The target is a uniaxial stress of 2.161 GPa for CoNiSi4 (P4/mmm), with a tolerance of 0.200 GPa. The setting varied is strain along [001] under uniaxial stress. Each run is a PET-MAD-S 1.6 calculation in UPET. Runs are available only at -1.5, -0.75, +0.75 and +1.5 %.

The first run, at -0.75 %, gives -1.415 GPa.

The value so far is too low. It is known that more stretching needs more tensile stress. The next setting is therefore +1.5 %. It gives 2.253 GPa. This is within the tolerance of the target. The search ends.